Finding the pressure that gives Nb3Si (Pm-3n) a set change in volume per atom

The question is which pressure brings the change in volume per atom of Nb3Si (Pm-3n) to -3.761 %, within 0.100 %. Each run uses PBEsol in VASP 6.6.1. Only the settings 2, 4, 6 and 8 GPa are available for runs.

Starting at 6 GPa gives -2.862 %. One run cannot tell which way lowers the value. A run at 2 GPa gives -1.002 %. On a straight line through the last two points, the target lies at about 7.9 GPa. A run at the nearest setting, 8 GPa, gives -3.719 %. That meets the target of -3.761 % within tolerance. The search stops here, after three runs.